This brief records a search among 10 crystals that contain oxygen for a band gap of 3.497 eV (tolerance 0.100 eV). Each candidate is calculated in turn with SIESTA 5.4.2 at the PBE level.

Values of the formation energy, known from earlier calculations, are listed for all candidates below.

\begin{tabular}{lrr}
\hline
candidate & structure & formation energy (eV/atom) \\
\hline
MgTa2SnO8 & Amm2 & -2.3028 \\
MgZnCu2O4 & P3m1 & -1.2204 \\
ZrTi2NbO8 & Imm2 & -3.0486 \\
YNbO4 & I4\_1/a & -3.2441 \\
HfSiSn2O8 & Cmmm & -2.2190 \\
Y4Hf3SnO14 & R-3m & -3.3226 \\
AgO2 & Fd-3m & 0.4810 \\
Hf3NbO8 & C2/m & -3.2379 \\
NbPb2SbO6 & Amm2 & -1.6403 \\
MgHfO3 & Cmce & -3.1343 \\
\hline
\end{tabular}

Among crystals that contain oxygen, a higher formation energy has in earlier results mostly gone together with a smaller band gap. The search makes use of this tendency. The search starts with Hf3NbO8, and the result is 0.000 eV. The value lies below the target. Moving to a lower formation energy, the next choice is Y4Hf3SnO14 (formation energy: −3.3226 eV/atom), with the result 3.480 eV. With this result inside the tolerance, the crystal is identified and the search stops.